The band gap of Li2PdH4 (I4/mmm) is to be brought to 1.372 eV, within 0.005 eV, by choice of the biaxial strain in the (001) plane. Runs at several settings are calculated with PBE in FLEUR MaX-R8.1. No settings other than -3, -1.5, 0, +1.5 and +3 % are accessible for the runs.

The first run is made at 0 %, and 1.362 eV is obtained.

This is too low, and with one run it is not yet known which way to go. A second run is made at −3 %, giving 1.251 eV.

The value moved away from the target. A run on the other side, at +1.5 %, gives 1.375 eV.

This result is accepted, as it falls within the tolerance of the target. The search required three runs.

The runs described in this section are listed below in chronological order.

| strain (%) | band gap (eV) |
|---|---|
| 0 | 1.362 |
| −3 | 1.251 |
| 1.5 | 1.375 |